The mean nearest-neighbour distance of CaNb2PbO6 (Amm2) is to be brought to 2.1192 Å, within 0.0020 Å, by adjusting the strain along [100] under uniaxial stress. All runs use PBEsol in Quantum ESPRESSO. Only the settings -4.5, -3, -1.5 and 0 % are accessible to the calculations.

The first run, at 0 %, gives 2.1287 Å.

At this stage the result is too high. It is known that stretching a crystal usually moves its atoms apart. The search therefore moves to -1.5 %, where the value is 2.1191 Å. The target is thereby reached within the tolerance, which ends the search after a total of two runs.